At which biaxial strain in the (001) plane does the strain normal to the plane of YSc5N6 (Pmmm) reach -0.66 %, within 0.07 %? PET-MAD-S 1.6 calculations in UPET answer this. The answer is limited to the computed settings, which are -1.6, -0.8, +0.8 and +1.6 %.

The first run, at +0.8 %, gives -0.32 %.
The value so far is too high. Since a crystal that is stretched in a plane usually gets thinner across it, the next run uses +1.6 %, which gives -0.61 %.
The run at +1.6 % gives -0.61 %, which meets the target of -0.66 %.